The aim was to find, among 9 crystals of space group P6_3/mmc, a crystal with a minimum direct gap of 2.1 eV within 0.1 eV. Calculations used PBE+D3 in VASP 6.6.1, one candidate after another.

Earlier calculations give the volume per atom of every candidate. These values are listed below.

```
candidate  volume per atom (Å³)
Rb2S                       33.3
InTe                       36.6
GaTe                       31.1
Na3P                       22.5
InCuO2                     14.1
InSe                       30.1
Li3P                       13.9
GaS                        21.9
GaSe                       25.1
```

The choice of candidates followed a trend from earlier results for crystals of space group P6_3/mmc. In these, the minimum direct gap mostly falls as the volume per atom rises.

1. We began with InCuO2, which gives 0.6 eV.
2. To raise the result, we chose Li3P, whose volume per atom is smaller (13.9 Å³). This gives 2.1 eV.

Its value matches 2.1 eV within the tolerance, so this crystal is the one we looked for.